## Solving for biaxial strain in the (111) plane: the minimum direct gap of Ba2HfTiO6 (Fm-3m)

For Ba2HfTiO6 (Fm-3m), we search for the biaxial strain in the (111) plane at which the minimum direct gap equals 4.710 eV within 0.010 eV. All runs use GLLB-SC in GPAW 26.7.0. Before these calculations, PBEsol relaxes the crystal structures. The set of possible settings consists of 0, +0.5, +1 and +1.5 % and nothing in between.

The first run, at +1.5 %, gives 4.571 eV. Since the first run sits at the end of the range and falls short, the next step goes the only way left. We try +1 % and obtain 4.639 eV.

The last two runs, joined by a straight line, reach the target near +0.48 %. The run at +0.5 %, the nearest setting, returns 4.708 eV. That is close enough to the target 4.710 eV, and the search ends. It takes three runs in total.